At what share of Hg replaced by Zn does the density of HgCdSe2 (Pmn2_1) come to 6.13 g/cm³, within a tolerance of 0.06 g/cm³? This is settled by calculations at the PET-MAD-S 1.6 level in UPET. Calculations are, however, available only at 0, 25, 50, 75 and 100 %, so the answer must be drawn from these settings alone.

The first run, at 0 %, gives 6.67 g/cm³. 25 % is taken next, because the first run, made at the outermost setting, returned a value that was too high and so left only one direction open. The value at 25 % is 6.40 g/cm³. A straight line through the last two runs reaches the target at about 50 %. The nearest available setting is 50 %, which gives 6.11 g/cm³. The target of 6.13 g/cm³ is thereby met to within the tolerance, and the search stops here.